**Worked exercise: searching crystals that contain magnesium for a given minimum direct gap**

Among 10 crystals that contain magnesium, one with a minimum direct gap of 1.61 eV, within 0.20 eV, is to be found. Candidates are calculated one by one with SCAN in VASP 6.6.1.

For each candidate, the formation energy is available from earlier calculations, as listed here.

| candidate | structure | formation energy (eV/atom) |
|---|---|---|
| Mg4TiSiO8 | F-43m | -3.18 |
| MgO | rock salt | -3.08 |
| Mg4HfSiO8 | F-43m | -3.22 |
| LaMgAlO4 | I4mm | -2.78 |
| Mg2BeCd2HgSe6 | Pm | -0.86 |
| MgSe | rock salt | -1.43 |
| Mg2TeS | P3m1 | -1.26 |
| Mg3As2 | Pn-3m | -0.57 |
| Mg2BeCd2HgTe6 | Pm | -0.56 |
| K2MgO2 | Immm | -1.76 |

Earlier calculations on crystals that contain magnesium show that the minimum direct gap mostly decreases as the formation energy increases. This rule, which we apply only to crystals that contain magnesium, guides the choice.

We start with MgO. The calculation gives 5.75 eV. Since the value is too high, we look for a higher formation energy. Mg2BeCd2HgTe6, at -0.56 eV/atom, gives 1.36 eV. A straight line through the last two results puts the target at a formation energy of about -0.70 eV/atom. Of the remaining crystals, Mg3As2 comes nearest (-0.57 eV/atom), and it gives 1.35 eV. Here the guide fails, since Mg3As2 moved away from the target. The formation energy is only part of the story, so we keep searching. Since the value is too low, we look for a lower formation energy. Mg2BeCd2HgSe6, at -0.86 eV/atom, gives 1.46 eV. Since this crystal meets the target, the search is finished after four runs.